**Adjusting strain along [0001] under uniaxial stress to reach a target volume per atom in TiSiC2 (R3m)**

The aim is to find the strain along [0001] under uniaxial stress at which the volume per atom of TiSiC2 (R3m) reaches 11.84 Å³, within 0.01 Å³, using PBEsol calculations in Quantum ESPRESSO. For now, the runs are limited to the settings 0, +1.2, +2.4 and +3.6 %.

The first run, at 0 %, gives 11.59 Å³. At present the value is too low. Physics tells us that stretching a crystal usually gives it more volume, so +2.4 % comes next. Its result is 11.75 Å³. The linear estimate through the last two points is about +3.7 %. At +3.6 %, the nearest setting available, the result is 11.84 Å³. The search is complete after three runs, since the value meets the tolerance.